Crystals of three elements screened for a target Debye temperature

Which of 12 crystals of three elements has a Debye temperature of 380 K, to within 20 K? Candidates are calculated one after another with r2SCAN in the unnamed code.

Earlier calculations provide the volume per atom for every candidate, as given in the following table.

```
candidate,structure,volume per atom (Å³)
AgInTe2,I-42d,34.092
Y3MgN,Pm-3m,23.237
Ga3As2P,P3m1,21.886
Mo2BAs,P-6m2,13.523
ZrHfBe10,P6/mmm,10.260
Al5Co4Pt,P4/mmm,11.895
NbCo6Mo,P-6m2,11.405
YSc2N3,I4/mmm,12.579
VWGe,I4mm,14.441
V6GeSn,Pm-3,14.157
Zr2RuC,P6_3/mmc,15.612
Sc3HfN4,Pm-3m,11.363
```

Previous results for crystals of three elements suggest that the Debye temperature is mostly lower when the volume per atom is larger, and the candidates are chosen accordingly. For the first candidate, Mo2BAs, the calculation yields 550 K. Too high, so Ga3As2P is tried next, with a larger volume per atom of 21.886 Å³. Its result is 379 K. The deviation from the target is within the tolerance, which identifies this crystal as the one sought.